We look for a maximum zone-centre phonon frequency without LO shift of 383 cm⁻¹, within 10 cm⁻¹, among 11 crystals of space group P4/mmm. Each candidate is calculated in turn with MACE-MPA-0 in MACE 0.3.16. We already have the mean atomic mass for all candidates, as listed here.

| candidate | mean atomic mass (u) |
|---|---|
| CoRu2Mo | 89 |
| NaAs | 49 |
| Fe4Co3Pd | 63 |
| HfTa | 180 |
| CoNi2PtRu4 | 97 |
| Mg2HfSnO6 | 44 |
| ZrMoN2 | 54 |
| ZrHf3N4 | 85 |
| Mg2AgAu | 88 |
| TiMoN2 | 43 |
| FeCoNi6 | 58 |

Earlier results for crystals of space group P4/mmm show that those with a higher mean atomic mass mostly have a lower maximum zone-centre phonon frequency without LO shift. This guides the choice of the next candidate.

For TiMoN2, the first candidate, the result is 424 cm⁻¹. The result is too high. We move to a crystal with a higher mean atomic mass, ZrMoN2 (54 u), which gives 419 cm⁻¹. That is above the target, so the next candidate has a higher mean atomic mass: FeCoNi6, at 58 u. It gives 264 cm⁻¹. After three runs, the search ends without a match. The results so far, together with the rule that guided the search, place the wanted mean atomic mass between 54 u and 58 u, but none of the untried candidates falls in that range. The closest result was that of ZrMoN2, at 419 cm⁻¹.